A target ionisation energy among films with (010) faces that contain arsenic

The aim is an ionisation energy of 4.703 eV, within 0.050 eV, among 17 films with (010) faces that contain arsenic. Each candidate gets its own PBE calculation in GPAW. Mean nearest-neighbour distances for each candidate, from earlier calculations:

| candidate | crystal structure | film | mean nearest-neighbour distance (Å) |
|---|---|---|---|
| Ga3Sb2As(010) | Imm2 | 19.3 Å | 2.5630 |
| Al2GaAsP2(010) | Imm2 | 5.9 Å | 2.3847 |
| GaInAs2(010) | Cm | 8.4 Å | 2.5307 |
| In3SbAsP(010) | Cm | 6.6 Å | 2.6362 |
| Al2GaIn2As5(010) | Cm | 8.4 Å | 2.5067 |
| AlGa4As5(010) | Cm | 6.1 Å | 2.4823 |
| AlGa5As6(010) | Cm | 12.2 Å | 2.4799 |
| BaGa2As2(010) | P2_1/c | 5.1 Å | 2.5960 |
| ZnSnAsP(010) | Cc | 4.1 Å | 2.4163 |
| Al3Ga3Bi2SbAs3(010) | Cm | 19.2 Å | 2.5544 |
| Al4SbAsP2(010) | Cm | 4.1 Å | 2.3714 |
| Al4InAs2P3(010) | Cm | 6.0 Å | 2.4011 |
| Al2AsP(010) | Cm | 17.9 Å | 2.3972 |
| AlGa2Sb2As(010) | Imm2 | 6.4 Å | 2.5888 |
| GaInSbAs(010) | Pmm2 | 11.0 Å | 2.6353 |
| CuAsS(010) | Pnma | 3.8 Å | 2.2355 |
| Al3AsP2(010) | Imm2 | 11.8 Å | 2.3779 |

Earlier results for films with (010) faces that contain arsenic show that those with a larger mean nearest-neighbour distance mostly have a lower ionisation energy. This guides the choice among the candidates.

First candidate: GaInAs2(010), with an ionisation energy of 4.941 eV.

Too high. Next is AlGa2Sb2As(010), which has a larger mean nearest-neighbour distance (2.5888 Å), giving 4.728 eV.

This is the crystal we were looking for, so the search stops here.